Among 10 films that contain gallium, one with a minimum direct gap of 0.321 eV (tolerance 0.060 eV) is sought. Each candidate is calculated in turn with PBEsol in the unnamed code.

The table lists the mean nearest-neighbour distance of every candidate, as known from earlier calculations.

| candidate | crystal structure | film | mean nearest-neighbour distance (Å) |
|---|---|---|---|
| Li3AlGa2Se3S3(010) | Cm | 16.5 Å | 2.4111 |
| AlGa4Bi5(100) | Imm2 | 9.0 Å | 2.7337 |
| YGaO3(001) | C2/m | 12.0 Å | 1.9124 |
| Ga3Bi2P(100) | Imm2 | 8.5 Å | 2.4743 |
| AlGa2BAs4(11-20) | P3m1 | 7.7 Å | 2.2790 |
| Sc2GaN3(100) | Cmc2_1 | 5.4 Å | 2.0052 |
| TaGaO4(010) | P2/c | 16.7 Å | 1.9088 |
| GaIn5N6(10-10) | P31m | 5.2 Å | 2.0343 |
| Sr2GaSbO6(100) | I4/m | 11.0 Å | 2.0335 |
| GaInO3(100) | – | 13 Å, In at the surface | 1.9066 |

Guide: for films that contain gallium, earlier results show a smaller minimum direct gap mostly where the mean nearest-neighbour distance is larger.

1. First: TaGaO4(010), giving 3.287 eV.
2. Too high. Next is AlGa4Bi5(100), whose mean nearest-neighbour distance is larger (2.7337 Å). Result: 0.281 eV.

This is the crystal sought. The search took two runs.